Crystals of two elements: finding a match for a target density

We're looking among 10 crystals of two elements for one with a density of 9.9 g/cm³, to within 0.5 g/cm³. We work through them one by one, using PBEsol in VASP.

We already have the mean atomic mass for every candidate, listed below.

```
candidate   structure  mean atomic mass (u)
SnPb             P2/c                   163
WO2              Pa-3                    72
ZrHg3      Cu3Au type                   173
MgSi2            R-3m                    27
TeSe5              C2                    87
AuSn3          P4/mmm                   138
ZnHg3      Cu3Au type                   167
Ca2P             R-3m                    37
ZnAl4            Ccce                    35
WMo            P4/nmm                   140
```

For crystals of two elements, a higher mean atomic mass has mostly gone with a higher density in earlier results, so that's a useful guide here.

First up is TeSe5: 5.7 g/cm³. Since the result is below the target, we pick AuSn3 with its higher mean atomic mass of 138 u. That gives 9.0 g/cm³. A straight line through the last two results puts the target at a mean atomic mass of about 152 u. The closest remaining candidate is SnPb, at 163 u, and it gives 9.3 g/cm³. Too low. Next is ZrHg3, whose mean atomic mass is higher at 173 u, and it gives 13.8 g/cm³. The linear estimate from the last two results says mean atomic mass should be about 164 u. We take ZnHg3, with 167 u, the closest left, and get 13.2 g/cm³. Think of it as a window on mean atomic mass, from 163 u up to 167 u. The results so far, together with the rule behind the search, say the crystal for 9.9 g/cm³ belongs in there. No candidate we still have untried is inside the window. SnPb is the closest, with 9.3 g/cm³.